## Searching crystals of space group C222 for a chosen maximum zone-centre phonon frequency without LO shift

This search goes through 12 crystals of space group C222 to find one with a maximum zone-centre phonon frequency without LO shift of 101.41 cm⁻¹, within 10.00 cm⁻¹. Candidates are calculated one by one with PET-OMat-S, using UPET 0.3.1. From earlier calculations, the volume per atom of every candidate is already known:

```
candidate   volume per atom (Å³)
HfTa2VO8                   13.48
ZnPtSn8                    25.61
AuPdBi8                    29.50
V2Zn5In                    15.94
TaW2Ge6                    15.78
CoAuSn8                    24.50
In3Ge2BiS8                 22.82
AuSn2Sb2                   26.75
TiNbSi3Ge                  14.94
Zn3Te2Se                   24.77
ZrHf2TaSi8                 15.94
In8AuSb                    27.69
```

Earlier results for crystals of space group C222 show that those with a larger volume per atom mostly have a lower maximum zone-centre phonon frequency without LO shift. This rule guides the choice of the next candidate.

1. Starting with ZnPtSn8, we obtain 151.37 cm⁻¹.
2. To lower the result, we choose a larger volume per atom. The candidate AuSn2Sb2 (26.75 Å³) gives 114.09 cm⁻¹.
3. From the last two results, a straight line points to a volume per atom near 27.14 Å³. In8AuSb is nearest among those left, with 27.69 Å³, and gives 121.82 cm⁻¹.
4. In8AuSb gives a result further from the target, although the rule of thumb suggested otherwise. Other factors besides the volume per atom play a role. The search continues. To lower the result, we choose a larger volume per atom. The candidate AuPdBi8 (29.50 Å³) gives 103.31 cm⁻¹.

This crystal meets the target of 101.41 cm⁻¹ within the tolerance. The search ends here, after four runs.